Finding the volume per atom at which Be2C (antifluorite) reaches a set pressure

For Be2C (antifluorite), find the volume per atom at which the pressure comes to 3.1 GPa within 1.0 GPa. Each run is a calculation with PBE+D3(BJ) in the unnamed plane-wave code. Results can be obtained for 6.224, 6.416, 6.495, 6.506, 6.508, 6.765, 7.036 and 7.306 Å³, and for no other settings.

The first run, at 6.508 Å³, gives 0.0 GPa. Here the value is too low. It is known that a smaller volume means a higher pressure, so 6.224 Å³ is chosen next. The run gives 10.3 GPa. By a linear estimate from the last two runs, the target lies near 6.423 Å³. The closest setting available, 6.416 Å³, gives 3.1 GPa. That result is close enough to the target of 3.1 GPa, and the search stops after three runs.